On the dependence of the volume per atom of Si2N2O (Cmc2_1) on biaxial strain in the (001) plane

This section determines the biaxial strain in the (001) plane at which Si2N2O (Cmc2_1) attains a volume per atom of 11.635 Å³, within 0.030 Å³, using LDA calculations carried out in VASP. Calculations are available at -3, -2, -1 and 0 % and at no other settings.

Starting at 0 % gives a value of 11.829 Å³. With the current result too high, the next step follows from the fact that stretching a crystal usually gives it more volume. That step is -2 %, and its value is 11.400 Å³.

According to a straight line through the two most recent results, the target lies at about -0.9 %. Since the nearest setting available is -1 %, the next run is made there and gives 11.618 Å³. That is close enough to the target of 11.635 Å³, so no further run is needed.